The question is which biaxial strain in the (0001) plane gives Sc3InO6 (R3) an in-plane stress of −5.0 GPa, allowing a deviation of 0.7 GPa. I answer it with UPET, at the PET-OMAD-S+D3(BJ) level. For this question I am restricted to runs at -2, -1, +1 and +2 %.

The run at +2 % comes first and gives 6.9 GPa. I next try −1 %, because the current value is too high and more stretching needs more tensile stress. The run gives −3.4 GPa.

I keep going the same way, to −2 %, since the last step did not go far enough. It yields −7.0 GPa. Since the settings −2 % and −1 % are adjacent and bracket −5.0 GPa without either coming within the tolerance, no setting satisfies the target. I take −1 %, with −3.4 GPa, as the closest result. Linear interpolation between the two suggests about −1.4 %.